We determine at what strain along [001] under uniaxial stress the uniaxial stress of NiCu2PbS4 (I-4) comes to 0.36 GPa within a tolerance of 0.03 GPa. The calculations are carried out with PBEsol in SIESTA. Only the settings -1.6, -0.8, +0.8 and +1.6 % are admissible in the runs, which means that the search proceeds over these values alone.

The search opens with a run at -0.8 %, which gives -0.13 GPa. As the current result is too low and more stretching needs more tensile stress, the search continues on the side this indicates, with +1.6 %. That run gives 0.34 GPa. At +1.6 % the result of 0.34 GPa satisfies the target of 0.36 GPa, and no further runs are needed. In total, two runs were made.